Here the target is a strain normal to the plane of -0.98 % for La2MgTiO6 (P2_1/c), within 0.20 %, and the quantity we vary is the biaxial strain in the (001) plane. Calculations are done with PET-MAD-S 1.6 in UPET 0.3.1. Keep in mind that calculations are available only at -3, -1.5, +1.5 and +3 %, so the answer has to be one of these settings.

The calculation at -3 % comes out at 2.50 %. So far the result is too high. Recall that a crystal that is stretched in a plane usually gets thinner across it. Following that, we try +1.5 % next and obtain -1.02 %. This meets the target of -0.98 % within the tolerance, so no further runs are needed. If we interpolate between the runs, we expect precisely -0.98 % at about +1.45 %.